The task is to find the biaxial strain in the (001) plane at which the density of NiB (Cmcm) reaches 7.23 g/cm³, within 0.01 g/cm³. We answer this with r2SCAN calculations in the unnamed code. Only the settings 0, +1, +2 and +3 % can be used for runs.

The search begins with a run at 0 %, which gives 7.31 g/cm³.

The current value is too high. Since stretching a crystal usually lowers its density, the next setting has to lie on the side that corrects this, which is +2 %. It gives 7.15 g/cm³.

Drawing a straight line through the last two results, we expect the target near +1.0 %. We run the closest available setting, +1 %, and get 7.23 g/cm³.

This meets the target within the tolerance, and the search is complete after three runs.